Locating a target maximum zone-centre phonon frequency without LO shift among crystals that contain scandium

Calculations with MACE-MPA-0 in MACE 0.3.16, made for one candidate at a time, are to find which of 9 crystals that contain scandium has a maximum zone-centre phonon frequency without LO shift of 645.70 cm⁻¹, within 10.00 cm⁻¹.

The table below lists the bulk modulus of each candidate, taken from calculations made earlier.

```
candidate      structure  bulk modulus (GPa)
Sr4ScNbS8           C2/m                54.7
ScCdSbS              R3m                33.3
NaLiSc2Hf4O12         Pm               150.6
Sc2Al2As3N        I4/mmm                89.3
ScFe2BiO6             R3               131.7
Y2ScInO6              R3               143.7
ScGaCu2O4           C2/m               136.9
ScInO2          P6_3/mmc               123.1
Sc2AlGaN4         P4/mmm               197.9
```

The choice of candidates rests on earlier results for crystals that contain scandium: in these, a higher bulk modulus usually comes with a higher maximum zone-centre phonon frequency without LO shift. The first candidate is Sr4ScNbS8, whose maximum zone-centre phonon frequency without LO shift comes out as 391.61 cm⁻¹. Since the value is too low, NaLiSc2Hf4O12 is chosen next for its higher bulk modulus of 150.6 GPa. It yields 766.16 cm⁻¹. A straight line through the last two results suggests a bulk modulus near 119.8 GPa. ScInO2, at 123.1 GPa, is the nearest remaining candidate and yields 533.24 cm⁻¹. The last two results, joined by a straight line, point to a bulk modulus of about 136.4 GPa. The next candidate is ScGaCu2O4, whose bulk modulus of 136.9 GPa comes closest, and it gives 647.09 cm⁻¹. It is thus the crystal that was looked for.